Among 10 crystals that contain selenium, one is sought whose band gap equals 0.689 eV within 0.050 eV. The candidates are calculated one after the other with r2SCAN in GPAW.

Earlier calculations provide the formation energy for every candidate, as shown below.

```
candidate            formation energy (eV/atom)
Zr2HfPb3Se9 (P3m1)                        −1.03
Mg8TeSe3S4 (P3m1)                         −1.49
GeSn3Se4 (R3m)                            −0.34
ZnCd5SeS5 (Cm)                            −0.83
MgPb2TeSe2 (I4/mmm)                       −0.78
Cd3HgSe2S2 (Pmm2)                         −0.65
ZrWSe4 (Pc)                               −0.69
MgPbSeS (Pmm2)                            −0.95
Cd7HgSe8 (P3m1)                           −0.70
GaSe (I4/mcm)                             −0.48
```

Among crystals that contain selenium, the band gap has in earlier results mostly fallen as the formation energy rises, and the search is guided accordingly. For MgPbSeS, the first candidate, the calculation gives 0.893 eV. The value is too high. Taking ZnCd5SeS5 next, whose formation energy is −0.83 eV/atom and thus higher, gives 1.502 eV. The rule of thumb fails for ZnCd5SeS5, whose result moved away from the target. The formation energy is thus not decisive on its own, and further candidates are calculated. Since the value is too high, a candidate with a higher formation energy is chosen, namely GeSn3Se4 (−0.34 eV/atom). The calculation gives 0.212 eV. The last two results, joined by a straight line, point to a formation energy of about −0.52 eV/atom. The nearest candidate left is GaSe (−0.48 eV/atom), which gives 0.261 eV. To raise the result, the search moves to a lower formation energy: Cd7HgSe8, with −0.70 eV/atom, gives 0.672 eV. This crystal therefore satisfies the condition, and the search ends after five runs.